Locating a given formation energy among crystals that contain gallium

The aim is to identify, among 15 crystals that contain gallium, a crystal whose formation energy is -0.730 eV/atom to within 0.030 eV/atom. Candidates are calculated one after another with PET-OMat-S using UPET. Earlier calculations give the following values of mean nearest-neighbour distance for the candidates.

```
candidate        structure  mean nearest-neighbour distance (Å)
AlGaTl4Sb6              Pm                                2.802
Al5GaSb2As3P            Pm                                2.495
Ga3AsPN               P3m1                                2.198
Al3GaP2N2               Pm                                2.046
AlGa2In3P6            P31m                                2.432
Ga5SbAs4              Imm2                                2.508
ZnAlGa                R-3m                                2.599
BaZrGa2Pb2            Amm2                                2.987
AlGa2Sb3                Cm                                2.691
ScAlGa3InN6             R3                                1.967
GaBC                 P-6m2                                1.977
GaAlN2                R-3m                                2.069
ZrGaAu        half-Heusler                                2.730
Ga3In2As5              R3m                                2.537
Al2GaN3               Cmcm                                1.904
```

The choice of candidate is guided by earlier results for crystals that contain gallium: where the mean nearest-neighbour distance is larger, the formation energy is mostly higher as well.

Calculated first, Ga3In2As5 has a formation energy of -0.267 eV/atom. As the result exceeds the target, the next candidate should have a smaller mean nearest-neighbour distance. Al3GaP2N2, with 2.046 Å, yields -0.714 eV/atom. The result is close enough to -0.730 eV/atom, so this is the crystal that was looked for. The search took two runs.